In this example, the biaxial strain in its plane is sought at which the mean nearest-neighbour distance of NbWSe2S2 (single layer) reaches 2.4430 Å, within 0.0007 Å. The question is answered by calculations with GFN1-xTB in tblite 0.8.0. The choice of settings is limited, since a run can be set up only at -1.5, -0.75, 0, +0.75 and +1.5 %.

First, the calculation is run at 0 %, giving 2.4396 Å. The result obtained so far is too low. This can be corrected by using the fact that stretching a crystal usually moves its atoms apart. On that basis +0.75 % is chosen, giving 2.4430 Å. The difference from the target, 2.4430 Å, is now within the tolerance, so the search can be ended.